# Choosing the strain along [1-100] under uniaxial stress that gives GaAlAs2 (R3m) a target transverse strain

We search for the strain along [1-100] under uniaxial stress that gives GaAlAs2 (R3m) a transverse strain of -0.7 % within 0.1 %. The transverse strain is calculated with PBE in GPAW. Only the settings -3, -1.5, +1.5 and +3 % are available for calculation.

Starting at -1.5 %, the result is 0.4 %.

The search has so far given a value that is too high. We used the fact that a crystal that is stretched in one direction usually shrinks across it to choose the next setting. That setting is +3 %. The result is -0.7 %. This is within the tolerance. The search is complete.